Screening of crystals that contain oxygen for minimum direct gap

Calculations with r2SCAN in VASP are used to search 14 crystals that contain oxygen for a minimum direct gap of 0.528 eV, within 0.100 eV. One candidate is calculated at a time. The candidates and their formation energy, as obtained in earlier calculations, are listed in the table below.

| candidate | formation energy (eV/atom) |
|---|---|
| WSiGeO6 (P2) | −2.0636 |
| TiGe3O8 (C2/m) | −2.2155 |
| Sc4S3O3 (P2/m) | −2.6824 |
| Mg2Sc3AlO8 (R-3m) | −3.4884 |
| Sr6GeO8 (Fm-3m) | −2.7636 |
| Zr3TiO8 (Amm2) | −3.6128 |
| Cu5Ag3O4 (C2) | −0.4084 |
| TiSnPb2O6 (I4/m) | −2.0846 |
| LiAlPb2O6 (P-31m) | −1.5670 |
| WSnO5 (Cm) | −1.9603 |
| Ag2GePbO4 (Ama2) | −1.0573 |
| ScGaO3 (R3m) | −2.6914 |
| LaY2Al3O9 (Cm) | −3.4208 |
| Sr4P2O (I4/mmm) | −1.7831 |

Among crystals that contain oxygen, a higher formation energy has in earlier results mostly gone with a smaller minimum direct gap. The choice of candidates is guided accordingly.

Starting with Ag2GePbO4, the calculation yields a minimum direct gap of 1.908 eV. Since the result exceeds the target, the next candidate should have a higher formation energy. This is Cu5Ag3O4 (−0.4084 eV/atom), which gives 0.548 eV. This crystal meets the target of 0.528 eV within the tolerance and is the one sought.